Finding the thickness of a film with (100) faces that gives Ga3Co (P4_2/mnm) a desired density of states near the Fermi level

We ask at which thickness of a film with (100) faces the density of states near the Fermi level of Ga3Co (P4_2/mnm) reaches 0.550 states/eV per atom, within 0.005 states/eV per atom, and answer this with LDA calculations in SIESTA. All structures were taken from an earlier relaxation with PBE. Runs are available at 6.3, 9.4, 12.5 and 15.7 Å and at no other settings.

Beginning at 9.4 Å, we find 0.562 states/eV per atom. The value lies above the target. With only one point we cannot tell the direction, so we tried 15.7 Å next and obtained 0.520 states/eV per atom. Since the target falls between the values obtained at 9.4 Å and 15.7 Å, the next run was placed at 12.5 Å, which yields 0.550 states/eV per atom. This is close enough to 0.550 states/eV per atom to satisfy the tolerance, and the search stops at this point.